Search over biaxial strain in the (0001) plane for Ba2N (R-3m): the basal-plane product of resistivity and mean free path should come to 29.242 ×10⁻¹⁶ Ω m² within 0.200 ×10⁻¹⁶ Ω m². Calculations: r2SCAN, the unnamed code. The available settings are -2.4, -1.2, 0, +1.2 and +2.4 %, and no runs can be made at other values.

Run 1 at 0 % yields 26.659 ×10⁻¹⁶ Ω m².

This is too low, but one point gives no direction. Trying −2.4 %, which gives 24.168 ×10⁻¹⁶ Ω m².

A straight line through the last two runs reaches the target at about +2.5 %. Nearest available setting: +2.4 %, giving 29.682 ×10⁻¹⁶ Ω m².

Bracketed by 0 % and +2.4 %. Next run at +1.2 %, between them, gives 28.763 ×10⁻¹⁶ Ω m².

No available setting is within the tolerance. Between the neighbouring settings +1.2 % and +2.4 % the result passes 29.242 ×10⁻¹⁶ Ω m², but neither value is near enough. +2.4 % is closer and gives 29.682 ×10⁻¹⁶ Ω m². Drawing a straight line between the two results gives about +1.8 % as the crossing point.